The aim is to find, among 13 crystals of space group Immm that contain nickel, one with a density of 8.2 g/cm³, within 0.2 g/cm³. We calculate the density for one candidate at a time with PBE in VASP.

The table below gives the known mean atomic mass of each candidate.

```
candidate   mean atomic mass (u)
Sr2NiTeO6                   45.8
MnFeNi5Pt                   74.9
ZnNi4O5                     38.0
Ti2NiSi6                    35.9
Co2Ni3Si10                  38.3
Fe2Ni3                      57.6
VNi2                        56.1
CoNi4Si10                   38.3
Ni2RuSi6                    43.0
Ni2Ru3                      84.1
Ni4PtSi10                   47.4
NiRu2Si6                    47.7
Sr3Ni2O5                    46.0
```

The choice is guided by earlier results for crystals of space group Immm that contain nickel, where the density is mostly higher when the mean atomic mass is higher. First up is Ti2NiSi6. Its density comes out at 3.9 g/cm³. Too low. We move to a higher mean atomic mass and try Fe2Ni3 (57.6 u), which gives 8.5 g/cm³. Drawing a straight line through the last two points, the target should sit near a mean atomic mass of 56.2 u. VNi2 is nearest among those left, with 56.1 u, and comes out at 8.1 g/cm³. So this is the crystal we were looking for.